## A crystal with a chosen longitudinal speed of sound from among crystals of space group C222_1

We search 8 crystals of space group C222_1 for one with a longitudinal speed of sound of 5.208 km/s (to within 0.090 km/s), calculating candidates one by one with PET-MAD-S 1.6 in UPET 0.3.1.

For each candidate, the mean nearest-neighbour distance is already known from earlier calculations:

```
candidate   mean nearest-neighbour distance (Å)
Si2Ge3Sn                                 2.4460
In3SbP2                                  2.6067
Si4GeSn                                  2.4234
AlGa2Sb2As                               2.5422
Al3AsP2                                  2.3887
BaSrSi4                                  2.7086
AlGa2AsN2                                2.0383
AlGaInSb2P                               2.5662
```

Earlier results for crystals of space group C222_1 show that those with a larger mean nearest-neighbour distance mostly have a lower longitudinal speed of sound, which guides our choice among them.

The first result, for AlGa2Sb2As, is 4.447 km/s.

The result is below the target. Next is Al3AsP2, with a smaller mean nearest-neighbour distance of 2.3887 Å, giving 6.902 km/s.

The last two results point, on a straight line, to a mean nearest-neighbour distance of about 2.4946 Å. The nearest remaining crystal is Si2Ge3Sn, with 2.4460 Å, giving 5.111 km/s.

Fitting a straight line to the last two results gives a mean nearest-neighbour distance near 2.4429 Å. Running Si4GeSn, at 2.4234 Å, yields 6.034 km/s.

No crystal matching the target of 5.208 km/s was found. Following the search rule, the results point to a mean nearest-neighbour distance between 2.4234 Å and 2.4460 Å, yet no untried candidate lies in that interval. The closest result was for Si2Ge3Sn, at 5.111 km/s.